### Which of the crystals of space group I4/mmm reaches a given elastic constant C11

This part of the data set asks which of 12 crystals of space group I4/mmm has an elastic constant C11 of 48.80 GPa, within 8.00 GPa. The elastic constant C11 is calculated for one candidate at a time with LDA in SIESTA 5.4.2. The following table collects the mean nearest-neighbour distance of the candidates, as found in earlier calculations.

<table>
<tr><th>candidate</th><th>mean nearest-neighbour distance (Å)</th></tr>
<tr><td>TaAl3</td><td>2.68</td></tr>
<tr><td>In</td><td>3.25</td></tr>
<tr><td>SnPb2TeSe2</td><td>3.03</td></tr>
<tr><td>VAl3</td><td>2.62</td></tr>
<tr><td>TiH2</td><td>1.88</td></tr>
<tr><td>HfH2</td><td>2.02</td></tr>
<tr><td>Ba4Bi2O</td><td>2.98</td></tr>
<tr><td>Sn</td><td>3.25</td></tr>
<tr><td>Ba4Sb2O</td><td>2.95</td></tr>
<tr><td>Bi2SeO2</td><td>2.51</td></tr>
<tr><td>Li3BrCl2</td><td>2.48</td></tr>
<tr><td>Ga</td><td>2.88</td></tr>
</table>

Among crystals of space group I4/mmm, earlier results suggest that the elastic constant C11 mostly falls as the mean nearest-neighbour distance rises. The search uses this to choose the next candidate. The search starts with HfH2, whose elastic constant C11 turns out to be 272.06 GPa. That is above the target. The next candidate therefore has a larger mean nearest-neighbour distance: SnPb2TeSe2, at 3.03 Å, which gives 94.06 GPa. Too high, so the next choice is In, whose mean nearest-neighbour distance is larger (3.25 Å). The result is 53.62 GPa. This is the crystal that was looked for, found after three runs.